**Minimum direct gap of LiNbSO2 (Cc) as a function of biaxial strain in the (001) plane**

This section finds, by r2SCAN calculations in VASP 6.6.1, the biaxial strain in the (001) plane at which the minimum direct gap of LiNbSO2 (Cc) comes within 0.007 eV of 1.046 eV. Structures: relaxed with PBEsol prior to the calculations reported here. Calculations are available only at 0, +0.75, +1.5 and +2.25 %.

Run 1: +2.25 %, result 1.000 eV. The value from the first run, taken at the outermost setting, was too low. This left one side of the range open, and +1.5 % was tried next, with the result 1.050 eV. The deviation from the target 1.046 eV is within the tolerance, so the search stops here. The setting for exactly 1.046 eV, interpolated from the runs, is about +1.560 %.